Task: find the biaxial strain in the (10-10) plane that brings the maximum zone-centre phonon frequency without LO shift of Ru (hcp) to 278 cm⁻¹ (tolerance 4 cm⁻¹). Method: EAM, program: LAMMPS 22 Jul 2025. The set of settings for which results can be obtained is limited to -3, -1.5, 0, +1.5 and +3 %.

Starting at 0 % gives 318 cm⁻¹. The value lies above the target. With only one run, the direction is unknown, so −1.5 % is tried next. It yields 297 cm⁻¹. From the last two runs, a straight line puts the target near −2.9 %. Taking the closest setting, −3 %, gives 278 cm⁻¹. The result lies within the tolerance, and the search stops here, after three runs.